Crystals that contain niobium: locating a crystal by its density of states near the Fermi level

Calculations with PBEsol in the unnamed plane-wave code, done one candidate at a time, were used to find which of 14 crystals that contain niobium has a density of states near the Fermi level of 0.72 states/eV per atom, within 0.02 states/eV per atom. Earlier calculations give the following volumes per atom for the candidates:

```
candidate           volume per atom (Å³)
NbAl5Co4 (P4/mmm)                 12.248
HfNb2CN2 (I4/mmm)                 11.015
ZrNbN2 (P-6m2)                    11.049
Nb3Si (Pm-3n)                     16.205
Nb6BC3 (Amm2)                     11.917
Nb2Mo3 (R-3m)                     16.120
SrCaNb2O6 (Fm-3m)                 12.803
TaNb3P4 (R-3m)                    15.814
NbSbTe4 (Cmmm)                    32.478
HfNbC2 (P-6m2)                    12.033
NbSi4C5 (Imm2)                    11.008
TaNbSi2 (P-6m2)                   20.384
NbGe3 (I4/mmm)                    16.788
TiTaNb2C4 (P4/mmm)                10.748
```

Among crystals that contain niobium, a larger volume per atom has mostly gone with a higher density of states near the Fermi level in earlier results, so the search uses that. TiTaNb2C4 first: 0.32 states/eV per atom. The result is too low. TaNbSi2, whose volume per atom is 20.384 Å³ and so larger, gives 0.83 states/eV per atom. From a straight-line estimate the target should lie at a volume per atom of about 18.306 Å³. Next is NbGe3 (16.788 Å³), giving 0.75 states/eV per atom. Fitting a line through the last two results gives a volume per atom of roughly 15.439 Å³. Of the remaining crystals, TaNb3P4 comes closest with 15.814 Å³, and gives 0.71 states/eV per atom. This crystal meets the target within the tolerance. Total: four runs.